# Finding the biaxial strain in the (0001) plane that gives AlGa2InO6 (R3) the wanted minimum direct gap

For AlGa2InO6 (R3), I'm looking for the biaxial strain in the (0001) plane that gives a minimum direct gap of 2.586 eV ± 0.008 eV, using PBE in Quantum ESPRESSO. The runs are limited to the following settings: -1.5, -1, -0.5 and 0 %.

Starting point -1.5 %, result 2.737 eV.

First run: an extreme setting, and the value is too high. There is nothing further out in that direction, so the search moves the other way. -0.5 % gives 2.643 eV.

A straight line through the last two runs reaches the target at about +0.11 %. The nearest available setting is 0 %, which gives 2.583 eV.

Good enough. The search ends here, after three runs in total.